To find the thickness of a film with (111) faces at which YB6 (Pm-3m) had a mean nearest-neighbour distance of 1.7830 Å, within 0.0010 Å, a series of PET-OMat-S calculations was run in UPET. Runs could be performed only at 4.7, 7.1, 9.5 and 11.8 Å.

The first run, at 7.1 Å, gave 1.7935 Å. The value lay above the target, but one run did not indicate the direction of change. A second run at 4.7 Å gave 1.7830 Å. The search was therefore finished, having reached 1.7830 Å within the tolerance.